**Finding the share of Hf replaced by Al that sets the Poisson's ratio of HfB2 (P6/mmm)**

Which share of Hf replaced by Al brings the Poisson's ratio of HfB2 (P6/mmm) to 0.244 within 0.006? Runs with PET-OMAD-S in UPET 0.3.1 answer this. The search is limited to 0, 25, 50, 75 and 100 %. Runs at other settings are not possible.

The first run, at 0 %, gives 0.148. After a first run at the end of the range that came out too low, only one direction is left. 50 % gives 0.231. The value moved toward the target but stopped short. At 75 %, further on, it is 0.247. That is close enough to 0.244. The search stops after three runs. An interpolation between runs puts exactly 0.244 at about 70.3 %.